Among 10 tellurium vacancies, one with a defect formation energy of 2.2 eV within 0.1 eV is the goal. We compute the defect formation energy candidate by candidate with PBE+D3(BJ) in VASP.

Earlier calculations supply the maximum shift of a host atom for all candidates, and the table below lists them.

| candidate | crystal structure | defect | max. shift of a host atom (Å) |
|---|---|---|---|
| Te | C2 | Te vacancy (site 1 of 2), −2% biaxial strain in the (11-20) plane, cell of 23 atoms | 0.37 |
| BiSbTeSe2 | R3m | Te vacancy, cell of 34 atoms | 0.38 |
| W3MoTe8 | Pm | Te vacancy (site 4 of 8), cell of 23 atoms | 0.26 |
| Sb2Te2Se | P1 | Te vacancy (site 1 of 4), cell of 29 atoms | 0.34 |
| BiSbTe2Se | R3m | Te vacancy (next to 3 Bi), cell of 34 atoms | 0.24 |
| Bi5SbTe6 | P3m1 | Te vacancy (site 3 of 6), cell of 35 atoms | 0.17 |
| Sb6Te8Se | Cm | Te vacancy (site 4 of 5), cell of 29 atoms | 0.27 |
| BiSb3Te4S2 | R3m | Te vacancy (site 4 of 4), cell of 29 atoms | 0.41 |
| WTeS | P3m1 | Te vacancy (site 3 of 4), cell of 35 atoms | 0.10 |
| Sc2Te3 | R-3m | Te vacancy (3-fold site), cell of 34 atoms | 0.21 |

Earlier results indicate that, within tellurium vacancies, the defect formation energy is mostly lower where the maximum shift of a host atom is larger. This trend guides the selection.

1. The search starts with the Te vacancy in BiSbTe2Se, whose defect formation energy comes out at 1.6 eV.
2. The value lies below the target, and the Te vacancy in Bi5SbTe6, with a smaller maximum shift of a host atom of 0.17 Å, comes next. The calculation yields 2.0 eV.
3. A linear estimate calls for a maximum shift of a host atom of about 0.13 Å. The nearest candidate still untried is the Te vacancy in WTeS, at 0.10 Å, and its result is 2.2 eV.

This matches the target of 2.2 eV, and the search stops after three runs.